**Finding a crystal with a given electron affinity among films with (11-20) faces**

Which of 12 films with (11-20) faces has an electron affinity of 3.421 eV, within 0.060 eV? I calculate the electron affinity with PBEsol+D3(BJ) in VASP 6.6.1, one candidate at a time. I took the structures from an earlier relaxation with PBEsol.

From earlier calculations I already have the band gap for every candidate:

<table>
<tr><th>candidate</th><th>crystal structure</th><th>film</th><th>band gap (eV)</th></tr>
<tr><td>AlGaAsN(11-20)</td><td>P3m1</td><td>10.6 Å</td><td>0.30</td></tr>
<tr><td>Zn2TeS(11-20)</td><td>P3m1</td><td>4.0 Å</td><td>2.94</td></tr>
<tr><td>MgZnSe2(11-20)</td><td>R3m</td><td>10.2 Å</td><td>2.13</td></tr>
<tr><td>Al3InSb3As(11-20)</td><td>R3m</td><td>4.3 Å</td><td>0.83</td></tr>
<tr><td>ZnS(11-20)</td><td>R3m</td><td>7.6 Å</td><td>2.63</td></tr>
<tr><td>ZnSiN2(11-20)</td><td>P3m1</td><td>6.1 Å</td><td>1.32</td></tr>
<tr><td>InBAsP(11-20)</td><td>P3m1</td><td>3.7 Å</td><td>1.01</td></tr>
<tr><td>Na2Li2TeSe(11-20)</td><td>R3m</td><td>4.7 Å</td><td>2.38</td></tr>
<tr><td>GeSn(11-20)</td><td>P3m1</td><td>4.3 Å, H-capped</td><td>1.50</td></tr>
<tr><td>In2AsN(11-20)</td><td>P3m1</td><td>7.7 Å</td><td>0.38</td></tr>
<tr><td>Cd2AsBr(11-20)</td><td>P3m1</td><td>4.4 Å</td><td>1.91</td></tr>
<tr><td>GaInBiAs(11-20)</td><td>R3m</td><td>11.0 Å</td><td>0.32</td></tr>
</table>

In earlier results for films with (11-20) faces, the electron affinity mostly went down when the band gap went up. This guides the search.

1. The first candidate is InBAsP(11-20), with an electron affinity of 4.369 eV.
2. The result is above the target. Next is Na2Li2TeSe(11-20), with a larger band gap of 2.38 eV, which gives 2.018 eV.
3. A straight line through the last two results puts the target at a band gap of about 1.56 eV. Of the candidates left, GeSn(11-20) comes nearest, with 1.50 eV, and it gives 3.412 eV.

With this crystal the search is complete after three runs.